For NaLaZr2O6 (P4/mmm), the lattice parameter a is to be brought to 4.0084 Å, within 0.0060 Å, by choosing the pressure. Calculations with r2SCAN in the unnamed code at different settings settle the question. Here the available settings are 0, 4, 8, 12 and 16 GPa, and results exist for no others.

A first calculation at 12 GPa yields 3.9949 Å.

As the value we have is too low, we use the fact that pressure usually shortens the lattice parameters to decide where to go next. This points to 8 GPa, for which the calculation gives 4.0231 Å. The target of 4.0084 Å lies between the results for 8 GPa and 12 GPa, which are neighbouring settings, yet neither result is within the tolerance. The closer of the two is 12 GPa, with 3.9949 Å, and a straight line between the two results reaches the target at about 10.1 GPa.